Among 12 crystals of space group R-3m that contain lead, one is sought whose density of states near the Fermi level equals 0.31 states/eV per atom to within 0.02 states/eV per atom. Candidates are calculated in turn with PBE, using SIESTA 5.4.2.

For each of the candidates, the volume per atom is already known from previous calculations and is shown below.

\begin{tabular}{lr}
\hline
candidate & volume per atom (Å³) \\
\hline
SnPb & 31.020 \\
AlPb & 26.023 \\
GaHg2PtPb2 & 26.051 \\
Li6ScPb & 19.776 \\
TiPbN2 & 13.374 \\
GaPb6Bi & 31.508 \\
La2AgAu4Pb & 23.462 \\
Ca3La3CdPb & 33.206 \\
GaPb & 27.189 \\
Li4In2SnPb & 20.715 \\
AgAuPb6 & 29.084 \\
Li4Mg2SnPb & 19.402 \\
\hline
\end{tabular}

The choice follows a trend seen in earlier results for crystals of space group R-3m that contain lead, in which a larger volume per atom mostly goes with a higher density of states near the Fermi level.

The first calculation concerns Li6ScPb, and the result is 0.79 states/eV per atom. A smaller volume per atom is called for, as the last value was too high. For TiPbN2, with a volume per atom of 13.374 Å³, the calculation gives 0.15 states/eV per atom. Since the value is too low, Li4Mg2SnPb is calculated next, its volume per atom (19.402 Å³) being larger. The result is 0.23 states/eV per atom. The search ends without a match. From the results so far and the rule that guided the search, the wanted crystal should have a volume per atom between 19.402 Å³ and 19.776 Å³. None of the untried candidates falls in that range. The closest result was that of Li4Mg2SnPb, at 0.23 states/eV per atom.